Determination of the share of Cu replaced by Ag at which TaCu3Se4 (P-43m) attains a prescribed mean nearest-neighbour distance

For TaCu3Se4 (P-43m), the share of Cu replaced by Ag is sought at which the mean nearest-neighbour distance equals 2.458 Å within a tolerance of 0.004 Å. The calculations are done with PBEsol in Quantum ESPRESSO. Only the settings 0, 33.3, 66.7 and 100 % are available for the runs.

At 0 %, the first calculation yields 2.429 Å. The first run, at the extreme setting, gave a value that was too low, which leaves only one direction open. The run at 66.7 % comes next and yields 2.456 Å. This lies within the tolerance of the target value, and no further runs are needed.